Using PBE+D3(BJ) in the unnamed code, I calculate the effective hole mass of 14 crystals that contain cadmium one at a time until one reaches 1.018 mₑ within 0.050 mₑ.

For each candidate, the band gap from earlier calculations is:

```json
[
  {"candidate": "Cd2BrCl3", "structure": "P3m1", "band gap (eV)": 2.884},
  {"candidate": "CdCl2", "structure": "P-4m2", "band gap (eV)": 2.982},
  {"candidate": "CdPbI4", "structure": "R-3m", "band gap (eV)": 1.896},
  {"candidate": "CdPbI4", "structure": "P3m1", "band gap (eV)": 1.915},
  {"candidate": "CdMoTeO6", "structure": "P-42_1m", "band gap (eV)": 3.088},
  {"candidate": "CdHgCl4", "structure": "C2/m", "band gap (eV)": 2.332},
  {"candidate": "ZnCdSn2O6", "structure": "R3", "band gap (eV)": 1.224},
  {"candidate": "CdSnO2", "structure": "P2_1/m", "band gap (eV)": 0.515},
  {"candidate": "ZnCd3Br2Cl6", "structure": "P3m1", "band gap (eV)": 2.868},
  {"candidate": "Zr2CdHgP3Cl3", "structure": "Cm", "band gap (eV)": 0.456},
  {"candidate": "CdSnO2", "structure": "P4mm", "band gap (eV)": 0.583},
  {"candidate": "CdPbTeSe", "structure": "R3m", "band gap (eV)": 0.834},
  {"candidate": "MgCdH4O4", "structure": "C2/m", "band gap (eV)": 2.473},
  {"candidate": "ZnCd3Se4", "structure": "I-42m", "band gap (eV)": 0.689}
]
```

The choice follows what earlier results show for crystals that contain cadmium, namely that the effective hole mass tends to rise with the band gap. My first run is for CdSnO2 (P2_1/m), and the result is 0.909 mₑ. The result is below the target. Next is ZnCd3Se4, with a larger band gap of 0.689 eV, which gives 0.228 mₑ. The result for ZnCd3Se4 moved away from the target, against the rule of thumb, so the band gap is not all that counts. I continue the search. Since the value was below the target, the search moved to a larger band gap with CdPbI4 (P3m1), at 1.915 eV, which gave 1.001 mₑ. With this crystal the search is complete after three runs.